Which biaxial strain in the (0001) plane gives SnS2 (CdI2 type) a mean nearest-neighbour distance of 2.5374 Å, within 0.0010 Å? Runs with r2SCAN+D3(BJ) in VASP 6.6.1 settle it. The available settings are -3, -2, -1 and 0 %, and no others can be run.

At 0 % the result is 2.5667 Å. −2 % comes next, because stretching a crystal usually moves its atoms apart and the value so far is too high. It gives 2.5470 Å. A linear estimate from the last two runs puts the target near −3.0 %. The closest setting, −3 %, gives 2.5375 Å. That result is close enough to 2.5374 Å. The search stops after three runs.